We look for a crystal with a Sommerfeld coefficient of 5.4 mJ/(K²·mol of atoms), within 0.2 mJ/(K²·mol of atoms), among 13 crystals that contain zirconium, calculating one candidate after another with PBEsol+DMFT in w2dynamics 1.1.5 on the bands of Quantum ESPRESSO 7.5. The crystal structures had already been relaxed with PBEsol before these calculations were made. The DMFT results are for the paramagnetic state at 600 K.

The table that follows sets out the maximum instantaneous d-shell moment for each candidate, taken from earlier calculations.

| candidate | structure | max. instantaneous moment of a d shell (μB) |
|---|---|---|
| Zr2HfNbS8 | C222 | 1.7 |
| ZrTaV4 | F-43m | 1.9 |
| ZrTi | P-6m2 | 1.7 |
| ZrCrMoN3 | Imm2 | 2.0 |
| ZrGa5Co | P4/mmm | 1.3 |
| Zr3Al3Ag2Pd | P-62m | 0.8 |
| ZrV3C4 | Pm-3m | 1.7 |
| ZrFePb | Ima2 | 1.8 |
| ZrTi | P-3m1 | 1.7 |
| Zr2HfTiN2 | Amm2 | 1.5 |
| ZrHfTiN3 | Imm2 | 1.4 |
| ZrTi | WC type | 1.7 |
| ZrTiNbN3 | Imm2 | 1.6 |

For crystals that contain zirconium, past results indicate that the maximum instantaneous d-shell moment and the Sommerfeld coefficient tend to rise together. A larger maximum instantaneous d-shell moment therefore points to a larger Sommerfeld coefficient, which informs the next choice.

Beginning with ZrTi (P-6m2), we obtain a Sommerfeld coefficient of 2.2 mJ/(K²·mol of atoms). The result falls short, pointing to a crystal with a larger maximum instantaneous d-shell moment. We take ZrTaV4 (F-43m), at 1.9 μB, and obtain 6.0 mJ/(K²·mol of atoms). From the last two results, the linear estimate is a maximum instantaneous d-shell moment of about 1.9 μB. ZrFePb comes nearest among those not yet tried, with 1.8 μB, and gives 2.2 mJ/(K²·mol of atoms). So the search stops short. Taken together with the rule that has guided it, the results so far place the wanted maximum instantaneous d-shell moment between 1.8 μB and 1.9 μB, and not one of the candidates left to try lies there. Of everything calculated, ZrTaV4 (F-43m) came nearest, with 6.0 mJ/(K²·mol of atoms).